Among 10 crystals that contain selenium, which one has a minimum direct gap of 1.04 eV, to within 0.09 eV? Candidates are calculated one after the other with HSE03 in VASP. Prior to these calculations, all structures were relaxed with PBE+D3(BJ). The table below gives the known mean atomic mass of every candidate.

```
candidate          mean atomic mass (u)
W3MoSe2S6 (Cm)                     83.1
Al2SeS (R3m)                       41.2
Sn4Se3S5 (P3m1)                    72.7
Y2Se3 (R-3m)                       82.9
BiSbTeSe2 (R3m)                   123.3
InSe (R3m)                         96.9
MoSeS (P-3m1)                      69.0
ZrHfSe4 (P2_1/m)                   97.6
Bi2Sb2Se3S3 (R3m)                  99.5
InSb3Te3Se3 (Cm)                  110.0
```

For crystals that contain selenium, previous results indicate that the minimum direct gap is mostly smaller where the mean atomic mass is higher. The next candidate is chosen on this basis.

The first calculation is carried out for Bi2Sb2Se3S3 and yields a minimum direct gap of 0.60 eV. This is too low, so a crystal with a lower mean atomic mass is chosen next: W3MoSe2S6, with a mean atomic mass of 83.1 u. It gives 1.87 eV. The straight line through the two latest results reaches the target at a mean atomic mass near 93.8 u. InSe, whose mean atomic mass of 96.9 u is the closest among those left, gives 0.89 eV. No candidate remains to be evaluated within the expected interval. The results obtained and the selection rule place the mean atomic mass of the wanted crystal between 83.1 u and 96.9 u, and no untried candidate lies there. The nearest value found was 0.89 eV, for InSe.